### Finding a chosen volume per atom among crystals that contain magnesium

Which of 10 crystals that contain magnesium has a volume per atom of 25.689 Å³, within 0.900 Å³? The volume per atom is calculated for one candidate at a time. The calculations use optB88-vdW in SIESTA.

The mean atomic mass is already available for all candidates. The table gives it.

```
candidate   structure  mean atomic mass (u)
MgCdHF3          Cmcm                 32.45
Mg2TiO4        spinel                 22.92
K2MgI4         I4/mmm                 87.16
Mg5TeSe2S2      I-4m2                 47.12
Mg2RuH6         Fm-3m                 17.30
MgPb3           P-6m2                161.48
MgCuPdSn        F-43m                 78.25
CaMgO2           Pmmn                 24.10
La2MgCdAg4     P4/mmm                105.75
Mg2H2O3         P-3m1                 14.09
```

Among crystals that contain magnesium, a higher mean atomic mass mostly goes with a larger volume per atom. Earlier results show this. We use it to pick the next candidate.

1. Start with CaMgO2. The calculation gives 11.865 Å³.
2. That is too low. So the next crystal should have a higher mean atomic mass. The choice is K2MgI4, with a mean atomic mass of 87.16 u. It gives 40.475 Å³.
3. Use a straight line through the two latest results. It suggests a mean atomic mass of about 54.57 u. The nearest candidate left is Mg5TeSe2S2, at 47.12 u. It gives 26.852 Å³.
4. A straight line through the last two results puts the target at a mean atomic mass of about 43.70 u. Among the crystals left, MgCdHF3 comes nearest, at 32.45 u. It gives 12.622 Å³.

Consider where the search now stands. Judging by the results and the search rule, the wanted mean atomic mass lies between 32.45 u and 47.12 u. Every candidate still untried falls outside this interval. The best result so far is that of Mg5TeSe2S2. It reached 26.852 Å³. The search therefore closes without a match.